The search covers 12 crystals that contain cobalt, with the aim of finding a mean nearest-neighbour distance of 2.454 Å (tolerance 0.010 Å). Candidates were calculated one after another with r2SCAN in the unnamed plane-wave code. The candidates and their known values of mean atomic mass are given in the table below.

```
candidate        structure  mean atomic mass (u)
Co2SiGe               P2_1                    55
Cs3CoF6              Fm-3m                    57
Al3GaCo4             Im-3m                    48
ZrCoSb        half-Heusler                    91
Co2NiRuSi8            Cmmm                    42
Ti2Co3PtIr2           C2/m                   107
CoIr3Si4                Pm                    93
Co3PtRh2                Cm                    96
TiCo4Mo              F-43m                    63
TaAlCoIr              P4mm                   115
Ta3Nb3Co4Cu2        I4/mmm                    99
VCo2Si             Heusler                    49
```

Within crystals that contain cobalt, earlier results link a higher mean atomic mass to a larger mean nearest-neighbour distance in most cases. The candidates were chosen on this basis.

1. The first candidate is VCo2Si, with a mean nearest-neighbour distance of 2.438 Å.
2. Since the value falls short of the target, Co2SiGe was taken next because of its higher mean atomic mass of 55 u. The result is 2.318 Å.
3. The result for Co2SiGe moved away from the target, contrary to the rule of thumb, so the mean atomic mass alone does not determine the outcome. The search was continued. To raise the result, a candidate with a higher mean atomic mass was selected: ZrCoSb, with 91 u. It gives 2.627 Å.
4. The linear estimate from the last two results is a mean atomic mass of about 71 u. The closest remaining candidate is TiCo4Mo, with 63 u, and it yields 2.449 Å.

This crystal meets the criterion, and the search stops here.